Matching a wanted effective hole mass within a set of crystals of space group Cmc2_1

This search looks among 10 crystals of space group Cmc2_1 for one with an effective hole mass of 0.38 mₑ, within 0.08 mₑ. Candidates are calculated one by one with PBEsol in CP2K.

Earlier calculations report the band gap for all candidates. The values are collected in the following table.

| candidate | band gap (eV) |
|---|---|
| Si2N2O | 5.604 |
| YTaO4 | 3.614 |
| ZnGeO2 | 1.156 |
| Ba2Nb2O7 | 2.634 |
| Sr2Nb2O7 | 2.662 |
| AlGa2N3 | 2.592 |
| B3P2N | 0.610 |
| B3AsP2 | 1.016 |
| LuTaO4 | 3.547 |
| Ge2N2O | 2.485 |

We choose candidates using a trend in earlier results for crystals of space group Cmc2_1. In these, the effective hole mass is mostly larger when the band gap is larger. We start with Ge2N2O, which gives 1.58 mₑ. Too high. A crystal with a smaller band gap is next. B3P2N has 0.610 eV and gives 0.35 mₑ. This matches the target of 0.38 mₑ. The search stops with this crystal.